For CaLi4CdGe2 (R-3m), we vary the biaxial strain in the (0001) plane until the strain normal to the plane matches 2.073 % within 0.200 %. All runs use PBE in GPAW. The available settings are limited to -2, -1, +1 and +2 %.

A first run at +1 % gives a value of -0.717 %. So far the result is too low. From physics, a crystal that is stretched in a plane usually gets thinner across it. This points to -2 %, and the run gives 2.087 %. This lies within the tolerance of the target, and the search ends here. Between the runs, exactly 2.073 % corresponds to roughly -1.99 %.